The task was to set the pressure so that CeNiSn (P6_3/mmc) had a lattice parameter c of 7.3361 Å, within 0.0060 Å. Calculations with PBEsol in VASP 6.6.1 answered it. The answer had to come from runs at 0, 0.5, 1 and 1.5 GPa. Those were the only settings allowed.

We started at 1.5 GPa. The result was 7.2965 Å. We had a value that was too low. The physics was clear: pressure usually shortens the lattice parameters. So 1 GPa came next. Its result was 7.3354 Å. This lay within the tolerance of the target, so we stopped.